**The substitution energy of point defects in crystals that contain lutetium: a search for a target value**

We have 12 point defects in crystals that contain lutetium. We want one with a substitution energy of 4.76 eV, give or take 0.20 eV. Each candidate is calculated in turn, using PBE in the unnamed code.

We already know the distance to the site's neighbours of every candidate from earlier calculations. Here they are.

```
candidate	crystal structure	defect	mean distance to neighbours (Å)
LuScPt2Bi2	R3m	Au-doped, cell of 24 atoms	2.9306
LuInAu2	Heusler	Ag-doped, cell of 32 atoms	3.0331
LuCu5	F-43m	Fe-doped, cell of 24 atoms	2.9254
LuNi2B2C	I4/mmm	Ag-doped, cell of 30 atoms	2.2706
LuGa5Co	P4/mmm	Sn-doped, cell of 28 atoms	2.6072
LuMnCoSi2	I-4m2	Ti-doped, cell of 25 atoms	3.0241
LuScAl2O6	P-3m1	N-doped, cell of 30 atoms	1.8814
Lu8Te	P-62m	La-doped, cell of 27 atoms	3.5559
LuGaIn2O6	R3	N-doped, cell of 40 atoms	2.2342
LuAl7Au3	R-3c	Cd-doped, cell of 44 atoms	2.7018
Lu2TaNbO8	P2	Br-doped, cell of 24 atoms	2.6053
NaLuS2	R-3m	K-doped, cell of 28 atoms	3.0120
```

We can use a trend seen in point defects in crystals that contain lutetium. Those with a larger distance to the site's neighbours mostly have a lower substitution energy.

We begin with K-doped NaLuS2. Its calculated substitution energy is 0.12 eV. With the result below the target, the search moved to N-doped LuScAl2O6, whose distance to the site's neighbours is smaller at 1.8814 Å, and obtained 5.78 eV. A linear estimate gives a distance to the site's neighbours of about 2.0851 Å. We choose N-doped LuGaIn2O6, whose distance to the site's neighbours of 2.2342 Å is the closest remaining. The calculation gives 4.79 eV. We have found the crystal we were looking for. The search is over.